Mean nearest-neighbour distance among crystals of space group I-4 that contain nitrogen

The aim is to identify, among 10 crystals of space group I-4 that contain nitrogen, a crystal whose mean nearest-neighbour distance is 1.90 Å within 0.01 Å. Calculations with SevenNet-l3i5 in SevenNet are performed on one candidate at a time. The mean atomic mass of each candidate is already known and is listed in the following table.

| candidate | mean atomic mass (u) |
|---|---|
| Al2GaInN4 | 36.8 |
| Ca2TiGeN4 | 32.1 |
| AlIn2SbN4 | 54.3 |
| MgCdPb2N4 | 75.9 |
| Ga2CdGeN4 | 47.6 |
| AlGaIn2N4 | 47.8 |
| Mg2SiSnN4 | 31.4 |
| ScGaIn2N4 | 50.0 |
| AlNO4 | 17.5 |
| GaIn2AsN4 | 53.8 |

For crystals of space group I-4 that contain nitrogen, the mean atomic mass and the mean nearest-neighbour distance have been found to rise together in most cases, which informs the selection of the next candidate.

For Al2GaInN4, the first candidate, the mean nearest-neighbour distance is found to be 1.95 Å. Since the value exceeds the target, the search turns to a crystal with a lower mean atomic mass, namely Mg2SiSnN4 (31.4 u). The result is 1.90 Å. With this value the search is complete, as this crystal meets the requirement.